This brief searches 13 films that contain antimony for an electron affinity of 3.845 eV within 0.050 eV. Candidates are calculated one by one with r2SCAN in VASP.

The table sets out the band gap of every candidate, as known from earlier calculations.

| candidate | crystal structure | film | band gap (eV) |
|---|---|---|---|
| AlSb(110) | zinc blende | 10.9 Å | 0.821 |
| Al4SbAsP2(11-20) | R3m | 10.1 Å | 0.702 |
| InB3Sb2P2(11-20) | R3m | 7.4 Å | 0.760 |
| GaIn2SbAs2(010) | Imm2 | 6.4 Å | 0.478 |
| B3Sb2As(100) | Imm2 | 3.6 Å | 1.141 |
| In5Sb2AsP2(11-20) | R3m | 4.4 Å | 1.742 |
| NaSbO2(001) | C2/c | 6.6 Å | 1.986 |
| Al4GaSb5(100) | Imm2 | 4.4 Å | 1.653 |
| AlBSb2(11-20) | R3m | 4.0 Å | 1.332 |
| AlBSbN(11-20) | P3m1 | 3.4 Å | 2.027 |
| AlInSbP(11-20) | R3m | 8.5 Å | 1.394 |
| CdSb(010) | Pbca | 8.3 Å | 0.950 |
| CaZn2Sb2(10-11) | P-3m1 | 10.2 Å | 0.693 |

Earlier results for films that contain antimony show that those with a larger band gap mostly have a smaller electron affinity, which guides the choice.

Starting with Al4SbAsP2(11-20), the calculated electron affinity is 4.469 eV. The last result is too high, so a crystal with a larger band gap comes next: AlInSbP(11-20), at 1.394 eV. It gives 3.918 eV. That is too high. The next candidate has a larger band gap: Al4GaSb5(100) (1.653 eV), which gives 3.666 eV. Search closed without a match. On the results so far and the rule guiding the search, the wanted crystal should have a band gap between 1.394 eV and 1.653 eV, but none of the untried candidates falls within that range. The nearest result was that of AlInSbP(11-20), at 3.918 eV.